The share of Fe replaced by Al at which the maximum atomic spin moment of FeCo (CsCl type) attains 2.768 μB, within 0.006 μB, was located by means of PBE calculations in SIESTA 5.4.2. Runs are available at 0, 25, 50 and 75 % and at no other settings.

The search started at 75 %, where the value obtained was 2.646 μB. An extreme setting was used for the first run, and its value fell short of the target. The remaining candidates therefore all lay to one side of it. Moving to 50 % gave 2.722 μB. A straight line through the last two points reaches the target at about 35 %. The nearest available setting is 25 %, which gave 2.770 μB. The result is within the tolerance, and no further runs were needed. In total the search took three runs.